Among 11 crystals that contain carbon, one with a density of 4.459 g/cm³, within 0.400 g/cm³, was sought. Candidates were calculated one after another with PBEsol, using VASP 6.6.1. The candidates are listed below with their known mean atomic mass.

\begin{tabular}{lr}
\hline
candidate & mean atomic mass (u) \\
\hline
SrC2 (C2/m) & 37.2 \\
RbC2N3 (Pbcm) & 25.3 \\
Si5GeSn2C2 (Cm) & 47.4 \\
Ti3InC (Pm-3m) & 54.1 \\
RuWCN (P-6m2) & 77.7 \\
Zr2Hf2CN3 (P-3m1) & 74.2 \\
Ta4Nb2C3 (Cm) & 105.1 \\
Ag2BC (P-6m2) & 59.6 \\
Si3Ge3SnC (P3m1) & 54.1 \\
GeSn4C (Cm) & 93.2 \\
Si2CSO (Cc) & 23.2 \\
\hline
\end{tabular}

In earlier results for crystals that contain carbon, those with a higher mean atomic mass tended to have a higher density. Candidates were chosen with this in mind.

First, Ti3InC was taken, giving a density of 6.062 g/cm³. The value lay above the target, so Si5GeSn2C2, with a lower mean atomic mass (47.4 u), followed. It gave 4.311 g/cm³. This was the crystal sought, and the search ended after two runs.